The question addressed here is at which share of Hf replaced by Zr the lattice parameter a of CaHfTe3 (Pnma) reaches 7.7919 Å, within 0.0010 Å, and calculations with Quantum ESPRESSO 7.5 at the PBEsol level are used to answer it. Calculations are available only at 0, 25, 50 and 75 %, so the answer has to be drawn from these settings.

The search begins at 50 %, where the result is 7.8092 Å. The result exceeds the target, but one run alone does not reveal which way to move, so a further calculation at 75 % follows and gives 7.8171 Å. As the previous step moved away from the target, the search turns to the opposite side, at 0 %, where the result is 7.7918 Å. This value is within the tolerance of the target, so no further runs were needed, and the search was complete after three runs.